The search seeks, among 10 films that contain tellurium, one with an ionisation energy of 4.766 eV to within 0.050 eV, calculating each candidate in turn with r2SCAN+rVV10 in VASP. Structural relaxation preceded the calculations and was done with PBE. From earlier calculations, the candidates have the following band gaps.

```
candidate	crystal structure	film	band gap (eV)
Ge2Sb2Te5(010)	Cm	12.2 Å	0.58
Mg2BeCd2Te5(11-20)	R3m	6.8 Å	2.20
CdTe(10-10)	wurtzite	16.2 Å	1.45
Zn4TeSe2S(11-20)	P3m1	8.2 Å	2.31
Tl2CdSnTe4(100)	I-42m	4.3 Å	0.87
BaTe(110)	rock salt	12.5 Å	1.51
Pb5TeS4(110)	C2/m	8.2 Å	1.39
GeSnTeSe(11-20)	R3m	19.1 Å	0.62
PbTe(001)	rock salt	9.8 Å	1.10
MgZnTe2(11-20)	P3m1	4.5 Å	3.21
```

In earlier results for films that contain tellurium, those with a larger band gap mostly showed a higher ionisation energy. Candidates are chosen with this in mind.

1. Calculation begins with CdTe(10-10), whose ionisation energy is 5.583 eV.
2. Too high, so the search turns to a smaller band gap, choosing Ge2Sb2Te5(010) (0.58 eV), which gives 4.705 eV.
3. A straight line through the last two results puts the target at a band gap of about 0.64 eV. Of those left, GeSnTeSe(11-20) comes nearest (0.62 eV) and gives 4.789 eV.

This crystal meets the criterion, and the search concludes after three runs.